# Finding the pressure that gives Li4GeCO6 (C2) a target density

The question is which pressure brings the density of Li4GeCO6 (C2) to 3.199 g/cm³ within 0.020 g/cm³. I calculate this with SevenNet-l3i5 in SevenNet. I can give results for 0, 4, 8, 12 and 16 GPa only, since these are the settings at which runs are possible.

At 16 GPa, the first result is 3.349 g/cm³. The last result was too high. Since pressure raises the density, the target lies toward 8 GPa, and that run gave 3.127 g/cm³.

A straight line through the last two runs reaches the target at about 10.6 GPa. The nearest available setting is 12 GPa, which gives 3.246 g/cm³. The closest result I obtained is 3.246 g/cm³, for 12 GPa. It is not within the tolerance of the target. The neighbouring settings 8 GPa and 12 GPa bracket 3.199 g/cm³, and a straight line between their results crosses it at about 10.4 GPa.